This search concerns 10 crystals of space group P3m1, of which one with an effective hole mass within 0.04 mₑ of 1.10 mₑ is to be found. Each candidate is evaluated separately in VASP 6.6.1 with r2SCAN+rVV10. These calculations start from structures relaxed with a different method, PBE+D3(BJ).

Values of minimum direct gap from earlier calculations are given for all candidates in the following table.

```
candidate,minimum direct gap (eV)
Ga6In2TeSe7,0.8
W2Se3S,1.4
Zr2SeS3,1.3
PtSn2SeS5,1.6
GaIn3Se2S2,1.0
ZrHf2Se2S4,1.5
Li4I3Cl,4.9
Zr2Se3S,1.2
GaIn3Se4,0.7
Ga2SeS,1.5
```

For crystals of space group P3m1, earlier results indicate that the effective hole mass is mostly larger where the minimum direct gap is larger. The candidates are chosen on this basis.

GaIn3Se4 was calculated first and yielded 0.20 mₑ. As the last result is too low, Li4I3Cl, with a larger minimum direct gap (4.9 eV), was calculated next and gave 1.12 mₑ. This is within the tolerance of the target, so this crystal is the one sought, and the search was ended after two runs.